## The volume per atom of ZnAg (CsCl type) as the strain along [111] under uniaxial stress is varied

The task is to find the strain along [111] under uniaxial stress at which ZnAg (CsCl type) has a volume per atom of 16.103 Å³, to within 0.005 Å³, using calculations with PBE in GPAW. The set of possible settings is fixed: runs can be made at -0.5, 0, +0.5 and +1 %, but not at any other value.

At 0 %, where we start, the calculation gives 16.036 Å³.

Since the value is too low and stretching a crystal usually gives it more volume, there is no need to test settings on the other side. The next run, at +0.5 %, produces 16.066 Å³.

Fitting a straight line through the last two runs, we expect the target at about +1.12 %, so the next run is at +1 %, the nearest possible setting. It gives 16.104 Å³.

Since the value now falls within the tolerance, no further runs are needed, and the search finishes after three runs.